Finding the pressure at which CoCu2Ag3 (P4mm) reaches a given density

The problem is to find the pressure at which the density of CoCu2Ag3 (P4mm) reaches 9.563 g/cm³, within 0.020 g/cm³. Calculations with PBE in VASP 6.6.1 are used to answer it. The search is restricted to the settings at which runs can be performed, namely 0, 1.5, 3 and 4.5 GPa.

A first calculation at 4.5 GPa gives a value of 9.913 g/cm³. We know from physics that pressure raises the density. With the present value too high, the appropriate next setting is 3 GPa, and the calculation there gives 9.803 g/cm³. From a linear estimate based on the last two runs, the target should be reached at about -0.3 GPa. The run at 0 GPa, the nearest possible setting, gives 9.562 g/cm³. This meets the target: at 0 GPa the value is 9.562 g/cm³, which agrees with 9.563 g/cm³ within the tolerance. In all, three runs were needed.

The runs described above are collected in the following table, in the order in which they were carried out.

```
pressure (GPa),density (g/cm³)
4.5,9.913
3,9.803
0,9.562
```